GaInTeS (Pmn2_1): setting the transverse strain by strain along [100] under uniaxial stress

For GaInTeS (Pmn2_1), the transverse strain depends on strain along [100] under uniaxial stress. Which value gives -0.524 %, within 0.100 %? PBEsol calculations in VASP decide. Each run must use one of the listed settings. These are -3, -1.5, +1.5 and +3 %.

First try: -3 %. This gives 1.253 %. Our value is too high. Because a crystal that is stretched in one direction usually shrinks across it, the search moves toward +1.5 %. That run gives -0.594 %. This is within the tolerance. The search ends.